The question is which of 12 crystals of space group P4/mmm has a transverse speed of sound of 2.37 km/s, within 0.10 km/s. The transverse speed of sound is calculated for one candidate at a time with SevenNet-l3i5 in SevenNet.

For all candidates the mean atomic mass is known in advance, as shown in the following table.

```json
[
  {"candidate": "Ta2CoRu", "mean atomic mass (u)": 130.48},
  {"candidate": "NbTeF2", "mean atomic mass (u)": 64.63},
  {"candidate": "Mn2ZnCdO4", "mean atomic mass (u)": 43.96},
  {"candidate": "Cu6AuSn", "mean atomic mass (u)": 87.12},
  {"candidate": "Sr2Ti2O5", "mean atomic mass (u)": 39.00},
  {"candidate": "RbLaSn2S6", "mean atomic mass (u)": 65.42},
  {"candidate": "NiRuSi2", "mean atomic mass (u)": 53.98},
  {"candidate": "RbLiTa2O6", "mean atomic mass (u)": 55.03},
  {"candidate": "Mg4SiGe", "mean atomic mass (u)": 32.99},
  {"candidate": "La3TiAl2O9", "mean atomic mass (u)": 44.17},
  {"candidate": "Mg2ZnCdSe4", "mean atomic mass (u)": 67.79},
  {"candidate": "RbKBr2", "mean atomic mass (u)": 71.09}
]
```

Among crystals of space group P4/mmm, earlier results indicate that a higher mean atomic mass usually goes with a lower transverse speed of sound. That trend is used to guide the search.

1. La3TiAl2O9 was calculated first and gives a transverse speed of sound of 3.78 km/s.
2. The result is too high, so a crystal whose mean atomic mass is higher comes next. That is Cu6AuSn (87.12 u), which gives 1.70 km/s.
3. A straight line through the last two results puts the target at a mean atomic mass of about 73.29 u. Of the remaining candidates, RbKBr2 comes closest at 71.09 u, and it gives 1.36 km/s.
4. This is a step away from the target for RbKBr2, which the rule of thumb did not predict, so the mean atomic mass is not the whole story. The search continues with the remaining candidates. Being too low, this calls for a candidate with a mean atomic mass that is lower. NiRuSi2, at 53.98 u, gives 2.63 km/s.
5. Drawing a straight line through the two most recent results suggests a mean atomic mass near 57.48 u, so the next candidate is RbLiTa2O6, with 55.03 u, which yields 3.79 km/s.
6. For RbLiTa2O6 the value went the wrong way despite the rule of thumb, which shows that the mean atomic mass alone does not decide the outcome. Even so, the search goes on. As the result lies above the target, the search continues with RbLaSn2S6, where the mean atomic mass is higher at 65.42 u, and obtains 2.31 km/s.

This crystal fits the requirement, so no further candidates need to be checked.